Among 8 crystals of three elements, one with an elastic constant C12 of 100.3 GPa within 5.0 GPa is sought. PBEsol calculations in VASP, one candidate at a time. From previous calculations, the candidates have the following volumes per atom:

```
candidate	volume per atom (Å³)
Ga2CuIr (Heusler)	13.611
SrIF (P6_3/mmc)	25.409
Ga2InCu (P4/mmm)	17.421
ScIrSi3 (I4mm)	16.081
Ti3Al2W (P4/mmm)	15.803
AgIr2W (P4/mmm)	15.119
MnCoSn2 (Heusler)	15.702
TiMnRh2 (Heusler)	13.922
```

For crystals of three elements, earlier results link a larger volume per atom mostly to a lower elastic constant C12. The choice of candidates follows this. Starting with TiMnRh2: elastic constant C12 169.9 GPa. Above the target, so a larger volume per atom is tried next. Ga2InCu, at 17.421 Å³, gives 55.1 GPa. Linear estimate for volume per atom: about 16.043 Å³. Next ScIrSi3, the nearest remaining at 16.081 Å³: 101.8 GPa. Close enough to 100.3 GPa, so this is the crystal sought.